A hunt through crystals of four elements for a target transverse speed of sound

Among 10 crystals of four elements, we calculate the transverse speed of sound of one candidate at a time with MACE-MPA-0 in MACE, looking for one within 0.05 km/s of 1.37 km/s.

The table below collects the volume per atom of each candidate, taken from earlier calculations.

| candidate | volume per atom (Å³) |
|---|---|
| Lu2MgHfO6 (R3) | 12.6 |
| GaAuAsCl (I2_12_12_1) | 28.5 |
| La4Te3SO4 (Cm) | 22.5 |
| FeCoNi2B2 (Fmm2) | 8.8 |
| Sc2Ga4FeGe2 (I4/mmm) | 17.5 |
| SrCaPt6O8 (Pm-3) | 12.7 |
| MgZn3Cd2O6 (C2) | 13.8 |
| Co2Pt5RuSi8 (Cm) | 14.3 |
| AlIn2As2P (P3m1) | 26.4 |
| NaLaSn2O6 (C2/m) | 17.9 |

The choice is guided by a pattern seen earlier in crystals of four elements. Those whose volume per atom is larger mostly have a lower transverse speed of sound.

First up is La4Te3SO4, and its transverse speed of sound is 1.79 km/s. The value lies above the target. A crystal with a larger volume per atom should help, so AlIn2As2P (26.4 Å³) is next, giving 2.37 km/s. The result for AlIn2As2P moved away from the target, against the rule of thumb, so the volume per atom is not all that counts. The search goes on. With the result too high, the next pick was GaAuAsCl, whose volume per atom was larger at 28.5 Å³. It gave 1.35 km/s. This is the crystal we were looking for.